This search goes through 10 crystals of space group Cm to find a band gap of 1.1 eV within 0.1 eV. The calculations use SCAN in VASP, one candidate at a time. We list the mean nearest-neighbour distance of the candidates in the table below. The values are taken from earlier calculations.

| candidate | mean nearest-neighbour distance (Å) |
|---|---|
| Ge4SnSe5 | 2.6681 |
| ScAl3N4 | 1.9072 |
| ScIn3O6 | 2.0716 |
| AlInSe3 | 2.5130 |
| Ge5Sn3 | 2.5615 |
| WMoSi2Ge2 | 2.6047 |
| Si9Sn | 2.3666 |
| AlInS3 | 2.3702 |
| Si3GeSnPb3 | 2.5590 |
| AlInO3 | 1.8884 |

We rely on a trend found in earlier results for crystals of space group Cm. A larger mean nearest-neighbour distance there mostly comes with a smaller band gap. This trend informs which candidate to try.

The first candidate is AlInO3, with a band gap of 2.6 eV.

This result is too high, so the next candidate should have a larger mean nearest-neighbour distance. It is ScIn3O6, with a mean nearest-neighbour distance of 2.0716 Å, and gives 2.4 eV.

The result is above the target. A larger mean nearest-neighbour distance is chosen next: AlInS3, with 2.3702 Å, which gives 1.9 eV.

The value lies above the target. The next choice is AlInSe3, with a larger mean nearest-neighbour distance of 2.5130 Å. It gives 1.1 eV.

The crystal therefore meets the target. No further candidates were examined.